Matching a desired longitudinal speed of sound within a set of crystals of space group Pm

Here we search 15 crystals of space group Pm for one with a longitudinal speed of sound of 7.2 km/s, accepting a deviation of 0.2 km/s. The calculations, made one candidate at a time, use PET-MAD-S 1.6 in UPET. For each candidate, the volume per atom is known from earlier calculations and is shown below.

```
candidate	volume per atom (Å³)
Al2GaIn2Sb3As2	28.744
Y2Sc3Al2InN8	11.524
NbW2Mo	16.370
In8Sb3As5	30.766
ZnCd2HgTe2Se2	30.415
Sc6AlIn3N10	11.367
Ge5SnN8	13.010
Ga2In2SbP3	24.842
Cu2AgAu3Sn2	18.090
AlGaPN	15.207
Si3GeSn2N8	12.475
Si5SnN8	11.297
Pd4Si3Ge	15.105
ZrHf4TiN4	13.598
Mg2Cd2TeS3	26.345
```

Among crystals of space group Pm, a larger volume per atom has mostly gone together with a lower longitudinal speed of sound in earlier results. This helps us decide which candidate to try next.

1. We begin with NbW2Mo. Its longitudinal speed of sound comes out as 4.7 km/s.
2. Since the value is too low, the next candidate should have a smaller volume per atom. We take Si5SnN8 (11.297 Å³) and find 9.0 km/s.
3. The last two results define a straight line, which reaches the target at a volume per atom of approximately 13.421 Å³. The remaining candidate nearest to this is ZrHf4TiN4, with 13.598 Å³, and it gives 5.3 km/s.
4. A linear estimate from the last two results suggests a volume per atom of roughly 12.416 Å³. Among those left, Si3GeSn2N8 is the nearest, at 12.475 Å³. Its result is 7.2 km/s.

Its value matches the target of 7.2 km/s within the tolerance, so this crystal is the one we sought.